Find the strain along [11-20] under uniaxial stress that brings the uniaxial stress of Sc2AlGaO6 (P-6m2) to 2.51 GPa within 0.50 GPa. Calculations use PBEsol in Quantum ESPRESSO. We may carry out runs at -2.4, -1.2, +1.2 and +2.4 % and at no intermediate or additional settings.

Starting at +2.4 %, the calculation gives 4.88 GPa.

The current result is too high. Given that more stretching needs more tensile stress, -1.2 % is the sensible next choice, and it yields -2.77 GPa.

A linear estimate from the last two runs puts the target near +1.3 %. We take the closest setting, +1.2 %, and obtain 2.51 GPa.

That is close enough to the target, so we stop here.